Searching crystals that contain barium for a wanted band gap

We looked for a crystal with a band gap of 1.32 eV, give or take 0.20 eV, among 15 crystals that contain barium. Candidates were calculated one by one with HSE06@PBE in GPAW. For the structures, we relied on a prior relaxation with PBEsol.

The mean atomic mass is already known for every candidate and is listed below.

| candidate | structure | mean atomic mass (u) |
|---|---|---|
| Ba2SrWO6 | R-3 | 64 |
| Ba4PtO6 | R-3c | 76 |
| Ba2CdWO6 | Fm-3m | 67 |
| BaSb2O6 | P-31m | 53 |
| Ba2LaAg5O6 | C2/m | 75 |
| Ba2AgSb | Heusler | 126 |
| BaSnF4 | R-3m | 55 |
| BaSr2Cl6 | P-6 | 58 |
| Ba2SeS3 | P1 | 75 |
| Ba2ZnMoO6 | Fm-3m | 53 |
| BaLiP | P-6m2 | 58 |
| BaGaBCl2O3 | P6_3/m | 42 |
| Ba2NaReO6 | Fm-3m | 58 |
| BaSrHf2O6 | Fm-3m | 68 |
| Ba2InSbSe5 | Cmc2_1 | 101 |

Earlier results for crystals that contain barium show that those with a higher mean atomic mass mostly have a smaller band gap. This helps decide which candidate to try next. We start with BaSb2O6, which gives 4.72 eV. Too high. We move to a higher mean atomic mass and try Ba2InSbSe5 (101 u), which gives 1.35 eV. So this is the crystal we were looking for.